This search covers 14 films that contain phosphorus. The target is an electron affinity of 4.8 eV, within 0.1 eV, and each candidate gets its own PBE run in GPAW. Earlier calculations give the band gap of each candidate. They are listed below.

\begin{tabular}{lrrr}
\hline
candidate & crystal structure & film & band gap (eV) \\
\hline
ZnSiP2(11-20) & P3m1 & 9.5 Å & 0.2 \\
AlInP2(11-20) & – & 8 Å, P at the surface & 1.5 \\
In3SbAsP(11-20) & P3m1 & 6.6 Å & 0.6 \\
AlP(110) & zinc blende & 11.7 Å & 1.3 \\
K3P(0001) & P6\_3/mmc & 20.3 Å & 0.2 \\
In5AsP4(100) & Imm2 & 6.4 Å & 0.7 \\
GaInAsP(11-20) & P3m1 & 6.2 Å & 1.1 \\
Al2In3As4P(010) & Cm & 4.2 Å & 1.8 \\
Al2InAs2P(100) & Imm2 & 8.2 Å & 1.2 \\
ZnGeP2(110) & I-42d & 7.8 Å & 0.7 \\
Al5AsP4(100) & I-4 & 8.8 Å & 0.6 \\
Al4GaAs2P3(100) & Imm2 & 7.9 Å & 1.4 \\
Al3GaAs3P(010) & Cm & 10.0 Å & 0.9 \\
Al3As2P(11-20) & P3m1 & 9.9 Å & 0.9 \\
\hline
\end{tabular}

Earlier results show a trend for films that contain phosphorus. A larger band gap usually comes with a smaller electron affinity. We choose candidates with this in mind.

The search begins with ZnGeP2(110). The result is 4.6 eV. Below target. In3SbAsP(11-20) has a smaller band gap, 0.6 eV, and gives 4.4 eV. For In3SbAsP(11-20), the value moved away from the target. The band gap does not explain everything, so we keep searching. Since the result is too low, the next candidate has a smaller band gap: ZnSiP2(11-20), at 0.2 eV, giving 4.8 eV. That is the crystal we were after. The search ends.